Finding the strain along [100] under uniaxial stress that gives Si2N2O (Cmc2_1) a desired volume per atom

We next determine the strain along [100] under uniaxial stress that gives Si2N2O (Cmc2_1) a volume per atom of 11.83 Å³, within 0.01 Å³, through a series of PET-MAD-S 1.6 calculations in UPET. Runs are available at -1, 0, +1 and +2 % and at no other settings.

The first run, at 0 %, gives 11.90 Å³.
The value so far is too high. Since stretching a crystal usually gives it more volume, the next run moved to -1 %, which gave 11.83 Å³.
The result falls within the tolerance, so this setting is the one we keep.